Finding the share of Pd replaced by Pt that gives Pd (fcc) a chosen volume per atom

I tried to determine the share of Pd replaced by Pt at which Pd (fcc) reaches a volume per atom of 15.40 Å³, allowing a deviation of 0.02 Å³. All runs were done with PBE in VASP 6.6.1. My calculations are limited to the settings 0, 25, 50, 75 and 100 %.

I started at 25 % and got 15.33 Å³. With the value too low and only one point so far, I needed a second run to see the trend. At 50 % I got 15.39 Å³. That is close enough to the target of 15.40 Å³, and the search ended after two runs.